The aim was to find, among 13 selenium-doped crystals, one whose change in volume per atom is 3.8 % to within 0.3 %. I used HSE06 in the unnamed plane-wave code and calculated one candidate at a time. Earlier calculations give the distance to the site's neighbours of all candidates, as listed below.

| candidate | crystal structure | defect | mean distance to neighbours (Å) |
|---|---|---|---|
| ZnGa2O4 | spinel | Se-doped, cell of 28 atoms | 2.177 |
| MgSiN2 | Pna2_1 | Se-doped, cell of 32 atoms | 2.308 |
| SrZrO3 | Pnma | Se-doped, cell of 40 atoms | 2.501 |
| CaSiO3 | cubic perovskite | Se-doped, cell of 40 atoms | 2.176 |
| Sc2O3 | C2/m | Se-doped, cell of 45 atoms | 2.509 |
| ZnCN2 | I-42d | Se-doped, cell of 32 atoms | 1.918 |
| SiO2 | P3_221 | Se-doped, cell of 27 atoms | 2.237 |
| TaGaO4 | P2/c | Se-doped, cell of 24 atoms | 2.397 |
| CaTa4O11 | P6_322 | Se-doped, cell of 32 atoms | 2.585 |
| Ga4SnSb2Te | I-42m | Se-doped, cell of 32 atoms | 2.627 |
| ZrTe | WC type | Se-doped, cell of 36 atoms | 2.825 |
| Ti2N | I4_1/amd | Se-doped, cell of 30 atoms | 2.316 |
| InCuO2 | R-3m | Se-doped, cell of 28 atoms | 2.114 |

For selenium-doped crystals, earlier results indicate that a larger distance to the site's neighbours mostly goes with a smaller value of change in volume per atom, and I chose the candidates with this in mind.

A first run for Se-doped CaSiO3 gives 6.4 %. The result lies above the target, so the next candidate was Se-doped SrZrO3, with a larger distance to the site's neighbours of 2.501 Å. Its result is 3.7 %. This crystal meets the target of 3.8 %, and I ended the search here.